The aim is to find the thickness of a film with (10-10) faces at which SrNiO3 (P6_3mc) has a mean nearest-neighbour distance of 2.009 Å (tolerance 0.001 Å). Calculations were run with r2SCAN+rVV10 in the unnamed plane-wave code. The available settings are limited to 4.6, 9.3, 13.9 and 18.5 Å.

The search begins at 13.9 Å, which yields 2.006 Å.

The value is below the target. With only one point the direction is unclear, so 18.5 Å is tried next, giving 2.009 Å.

This meets the target within the tolerance, and the search finished after two runs.